Goal: a strain normal to the plane of 1.63 % for TaWN2 (Pmm2), within 0.20 %, by choice of biaxial strain in the (100) plane. The runs are done with rev-vdW-DF2 in CP2K. Only the settings -3, -1.5, +1.5 and +3 % are available for runs.

The search begins at −1.5 %, with a result of 0.76 %.

So far the result is too low. We know that a crystal that is stretched in a plane usually gets thinner across it. This points to −3 % as the next setting, which gives 1.55 %. The deviation from the target of 1.63 % is within the tolerance, so no further runs are needed.